Searching crystals of space group Pmn2_1 for one with the wanted minimum direct gap

Here is the search for a minimum direct gap of 1.9 eV, within 0.1 eV, among 11 crystals of space group Pmn2_1. The minimum direct gap was calculated for one candidate at a time, with WC in GPAW. For the geometries, I used structures that had been relaxed with PBEsol beforehand. We already have the mean atomic mass for all of them, as listed here.

```
candidate	mean atomic mass (u)
InAlSb2	96.3
ZnCu2SiS4	43.6
TiGeO4	30.7
ZrGeO4	38.0
ZnCu2GeS4	49.2
Ga2AsCl	62.5
GePbO4	57.3
SiGeO4	27.5
Ga3As2P	65.0
InAlN2	42.5
GeSnO4	42.6
```

Among crystals of space group Pmn2_1, a higher mean atomic mass usually goes with a smaller minimum direct gap, at least in earlier results. That steered which candidates I picked. GeSnO4 was calculated first and gave a minimum direct gap of 1.0 eV. Since the result is below the target, I picked SiGeO4, whose mean atomic mass is lower, at 27.5 u. It came out at 2.9 eV. A linear estimate from the last two points suggests a mean atomic mass of roughly 35.4 u. The closest remaining candidate is ZrGeO4 at 38.0 u, which gave 1.9 eV. With 1.9 eV, ZrGeO4 is within range of 1.9 eV, which ended the search after three runs.